At which pressure does the density of AuSbSeS (Amm2) hit 8.01 g/cm³, within 0.01 g/cm³? We find out by running CHGNet 0.3.0 calculations in the chgnet package. The settings available for runs are 0, 0.5, 1 and 2 GPa, and only those.

At 2 GPa, the first result is 8.22 g/cm³. So far the result is too high. We know that pressure raises the density, so that points to 1 GPa as the next setting. It gives 8.08 g/cm³. A linear estimate from the last two points puts the target near 0.50 GPa, so we run the closest setting, 0.5 GPa, and get 8.01 g/cm³. Close enough to the target of 8.01 g/cm³, so we are done after three runs.

The runs described above are gathered in the following table, listed in the order they were run.

| pressure (GPa) | density (g/cm³) |
|---|---|
| 2 | 8.22 |
| 1 | 8.08 |
| 0.5 | 8.01 |